Candidates: 13 crystals of four elements. Wanted: a band gap of 2.854 eV, tolerance 0.200 eV. The band gap is computed candidate by candidate with WC in GPAW. The crystal structures were relaxed beforehand with PBE. Already available for all candidates: the mean atomic mass.

| candidate | structure | mean atomic mass (u) |
|---|---|---|
| AlGaIn2Sb4 | Pm | 101.7 |
| VMn2BiO7 | Cm | 43.8 |
| CsRbGeF6 | P3m1 | 45.0 |
| GaInSbP | P3m1 | 84.3 |
| LuYAl2O6 | I-42m | 41.4 |
| In2CuAg4Au | Pmm2 | 115.2 |
| KLiNb2O6 | R32 | 32.8 |
| Cu2PbP2Cl2 | Fmm2 | 66.7 |
| KScTi2O6 | Pmm2 | 27.6 |
| Ta2Nb2As3P | P1 | 100.4 |
| BaSrGe2O6 | P4/mmm | 46.6 |
| Li3PSe2S2 | P-42_1m | 34.2 |
| AlGaBAs3 | C222_1 | 55.4 |

Guide for this search: among crystals of four elements, those with a higher mean atomic mass mostly have a smaller band gap. This comes from earlier results.

Starting candidate: Cu2PbP2Cl2, with 0.000 eV. That is too low. Next comes a crystal with a lower mean atomic mass: KScTi2O6, at 27.6 u. It gives 2.956 eV. This is the crystal the search was for. The search ends.